At which strain along [100] under uniaxial stress does the transverse strain of Si2GeC5 (Cm) come to -0.21 %, within 0.03 %? To answer this, MACE-MPA-0 calculations are run in MACE at several settings. Calculations are possible at -2, -1, +1 and +2 %. Settings in between these values are not covered.

A first run is made at -1 %. It gives 0.13 %. So far the value is too high. It is known that a crystal that is stretched in one direction usually shrinks across it, and this points to +2 % as the next setting. The run there returns -0.26 %. The target falls between the results for -1 % and +2 %, so a setting between them is chosen next: +1 %, which gives -0.13 %. At this point the search stops with no match. The results for +1 % and +2 % enclose the target of -0.21 %, but both lie outside the tolerance, and no setting exists between them. The closest result belongs to +2 %, which gives -0.26 %. A straight line through the two results meets the target at about +1.6 %.